The question is at which strain along [001] under uniaxial stress the Fermi velocity of TiMo (Cmmm) reaches 4.444 ×10⁵ m/s, within 0.040 ×10⁵ m/s. I answered it with PBEsol calculations in VASP. The settings available to me are -1.5, 0, +1.5 and +3 %, and nothing in between.

At −1.5 %, the first result is 4.730 ×10⁵ m/s.

Since the first run already used a setting at the end of the range, there was nowhere to go but back. Its value had been too high. I moved to 0 %. That run gives 4.559 ×10⁵ m/s.

Drawing a straight line through the last two points puts the target near +1.0 %. The nearest setting I can use is +1.5 %. It gives 4.380 ×10⁵ m/s.

The target of 4.444 ×10⁵ m/s lies between the results for 0 % and +1.5 %. These two are neighbouring settings. Neither result is within the tolerance. The closer one is +1.5 %, with 4.380 ×10⁵ m/s. A straight line between the two results would reach the target at about +1.0 %.